Among 11 films that contain tungsten, one with a surface energy of 2.920 J/m², within 0.060 J/m², is sought. Calculations use MACE-MPA-0 in MACE 0.3.16, one candidate per run.

The mean nearest-neighbour distance of each candidate is known from earlier calculations and is listed below.

| candidate | crystal structure | film | mean nearest-neighbour distance (Å) |
|---|---|---|---|
| TaW2Mo3(010) | Cmm2 | 4.5 Å | 2.6506 |
| BaWO4(001) | I4_1/a | 12.9 Å | 1.9815 |
| WN(11-20) | WC type | 14.4 Å | 2.1261 |
| TaWSi2Ge2(010) | Amm2 | 7.0 Å | 2.6221 |
| NbW2(010) | Fmmm | 6.8 Å | 2.7405 |
| PdPtW(100) | Imm2 | 4.1 Å | 2.6422 |
| NbW(001) | Cmme | 9.2 Å | 2.7632 |
| WMoSi4(100) | Cmmm | 6.8 Å | 2.5425 |
| VWSi3Ge(010) | Amm2 | 6.8 Å | 2.5317 |
| W3Si5Ge(001) | C2 | 6.6 Å | 2.5632 |
| ReW3(010) | Immm | 4.4 Å | 2.6241 |

In earlier results for films that contain tungsten, the mean nearest-neighbour distance and the surface energy mostly rise together. A candidate with a larger mean nearest-neighbour distance is therefore expected to have a higher surface energy. The first candidate is TaW2Mo3(010), with a surface energy of 2.751 J/m². NbW2(010) follows, chosen for its larger mean nearest-neighbour distance of 2.7405 Å. Result: 2.915 J/m². The target is met within the tolerance, and this crystal ends the search.